Using r2SCAN+rVV10 in VASP, we look for the strain along [1-100] under uniaxial stress that brings the band gap of BN (P6_3/mmc) to 4.071 eV, with a tolerance of 0.009 eV. The atomic positions and cell shapes were relaxed in advance, using rev-vdW-DF2. The available settings are limited to -1, 0, +1 and +2 %.

We start at +1 % and get 4.047 eV. That is too low, and a single run doesn't tell us which way to go, so a second run is made at +2 %. It gives 4.003 eV.

Drawing a straight line through the last two results, we expect the target near +0.5 %. We take the closest available setting, 0 %, and get 4.091 eV. Neither 0 % nor +1 %, which are neighbours among the settings, gives a result within the tolerance, although the target of 4.071 eV lies between their results. The closest is 0 %, with 4.091 eV. A straight line between the two points reaches the target at about +0.5 %.